## Finding the biaxial strain in the (0001) plane that gives ScMn3Fe3Sn6 (P6mm) a wanted volume per atom

The task: find the biaxial strain in the (0001) plane at which ScMn3Fe3Sn6 (P6mm) has a volume per atom of 17.332 Å³, to within 0.030 Å³. Each run is a SevenNet-0 calculation in SevenNet 0.13.0. Only the settings -0.75, 0, +0.75 and +1.5 % are available for runs.

Start with +0.75 %: the result is 17.688 Å³.
So far the result is too high. We know that stretching a crystal usually gives it more volume, so we move to −0.75 % and get 17.332 Å³.
This is within the tolerance, so the search stops here.